Using VASP 6.6.1 with r2SCAN+rVV10, we looked for the biaxial strain in the (001) plane at which CdHgTeSe (Pmm2) attains a volume per atom of 31.27 Å³, accepting results within 0.03 Å³. Runs are available at -3, -2, -1 and 0 % and at no other settings.

The first run, at 0 %, gives 31.82 Å³. The value so far is too high. Since stretching a crystal usually gives it more volume, the next run moved to −1 %, which gave 31.65 Å³. The linear estimate based on the last two runs is about −3.2 %. Running at −3 %, the nearest setting on offer, gives 31.26 Å³. This is close enough to 31.27 Å³ to satisfy the tolerance, and the search stops at this point.